## Setting the mean nearest-neighbour distance of Ti3IrSi4 (Pm) by strain along [100] under uniaxial stress

Using the unnamed code at the r2SCAN+D3(BJ)-ATM level, we searched for the strain along [100] under uniaxial stress giving Ti3IrSi4 (Pm) a mean nearest-neighbour distance of 2.445 Å, within 0.001 Å. Calculations can only be run at the following settings: -2.25, -1.5, -0.75 and 0 %.

A first calculation at 0 % yields 2.467 Å. The value so far is too high. Since stretching a crystal usually moves its atoms apart, the next run uses -0.75 %, which gives 2.460 Å. Linearly, the target should lie near -2.36 %. The closest setting available is -2.25 %, and it gives 2.445 Å. That falls within the tolerance, which ends the search after three runs.

The table below summarises each run in turn, in the order carried out.

| strain (%) | mean nearest-neighbour distance (Å) |
|---|---|
| 0 | 2.467 |
| -0.75 | 2.460 |
| -2.25 | 2.445 |